## Search over strain along [001] under uniaxial stress for a target transverse strain in Cd2Sn2Te3Se (Pmm2)

Calculations with rev-vdW-DF2 in VASP are used to find the strain along [001] under uniaxial stress at which the transverse strain of Cd2Sn2Te3Se (Pmm2) equals 0.3 % to within 0.1 %. The available settings are limited to -2.4, -1.2, +1.2 and +2.4 %, and no runs are possible in between.

The initial calculation is made at +1.2 % and returns -0.3 %. Status: the value is too low. It is known that a crystal that is stretched in one direction usually shrinks across it. Setting -1.2 % lies on the side this indicates, and its result is 0.3 %. This agrees with the target within tolerance, which ends the search.